A crystal with a net spin moment per atom of 0.75 μB (tolerance 0.03 μB) is sought among 10 crystals of space group P3m1. Each candidate is calculated in turn, using LDA in Quantum ESPRESSO 7.5. Geometries: relaxed earlier with PBE. From earlier calculations, the density of states near the Fermi level is available for every candidate. These values are tabulated below.

| candidate | DOS within 0.2 eV of the Fermi level (states/eV per atom) |
|---|---|
| NaCoCuS2 | 0.8 |
| CoNiCu | 1.1 |
| NaNiCuS2 | 0.9 |
| AlFePN | 0.8 |
| AlFeAsN | 0.9 |
| CoCu5Ag2 | 0.5 |
| CoNiCu2 | 0.9 |
| GaCuO2 | 0.4 |
| CoPdPt | 1.1 |
| YTiO3 | 0.5 |

Among crystals of space group P3m1, earlier results indicate that a higher density of states near the Fermi level mostly goes with a larger net spin moment per atom. The choice of candidates was guided by this. The first candidate is CoCu5Ag2. Its net spin moment per atom comes out as 0.21 μB. This is too low, so a crystal with a higher density of states near the Fermi level is taken next: NaNiCuS2, with 0.9 states/eV per atom. It gives 0.16 μB. Departure from the rule of thumb at NaNiCuS2: the result moved away from the target. More than the density of states near the Fermi level is involved. The search is continued. To raise the value, CoNiCu is calculated (density of states near the Fermi level 1.1 states/eV per atom, higher): 0.74 μB. This result meets the target of 0.75 μB, so the crystal sought has been found, after three runs.